The aim is to find, among 8 films with (010) faces that contain germanium, one with a work function of 4.37 eV, within 0.03 eV. Candidates are calculated one after the other with PBEsol in the unnamed code. Known values of the mean nearest-neighbour distance, from previous calculations, for all candidates:

| candidate | crystal structure | film | mean nearest-neighbour distance (Å) |
|---|---|---|---|
| HfPtGe2(010) | Pmn2_1 | 11.5 Å | 2.60 |
| La3Sc2Pt10Si5Ge5(010) | – | 11 Å, Sc at the surface | 2.54 |
| GdYGe2(010) | Amm2 | 4.3 Å | 2.73 |
| W2Si3Ge(010) | Cmmm | 7.9 Å | 2.54 |
| BaSrRh4Ge4(010) | C2/m | 6.3 Å | 2.57 |
| Ti2SiGe(010) | P2_1/m | 3.6 Å | 2.52 |
| Th3ZrSi2Ge2(010) | – | 12 Å, Zr at the surface | 2.79 |
| PdPtGe2(010) | – | 7 Å, Pd at the surface | 2.46 |

For films with (010) faces that contain germanium, earlier results link a larger mean nearest-neighbour distance to a smaller work function in most cases. Candidates are chosen with this in mind.

The first candidate is PdPtGe2(010). Its work function comes out as 4.66 eV.

Too high. A crystal with a larger mean nearest-neighbour distance is chosen, BaSrRh4Ge4(010) (2.57 Å), and gives 3.67 eV.

Linear estimate from the last two results: a mean nearest-neighbour distance of about 2.49 Å. The closest remaining candidate is Ti2SiGe(010), at 2.52 Å. Result: 4.20 eV.

Outcome: no crystal found. Taken together, the results and the search rule put the expected mean nearest-neighbour distance between 2.46 Å and 2.52 Å. None of the candidates not yet computed falls in this interval. Closest value obtained: 4.20 eV, for Ti2SiGe(010).